At which thickness of a film with (11-20) faces does the minimum direct gap of MgZnTe2 (P3m1) reach 2.63 eV, within 0.04 eV? Runs with PBE in SIESTA 5.4.2 answer this. Runs are restricted to 4.5, 6.7, 8.9 and 11.2 Å, and the search is confined to these settings.

First, 4.5 Å: the run gives 3.10 eV. The search began at the limit of the available settings, and the result there was too high. With only one direction left open, the next run took 6.7 Å and returned 2.61 eV. Since the result is within the tolerance, the search ends.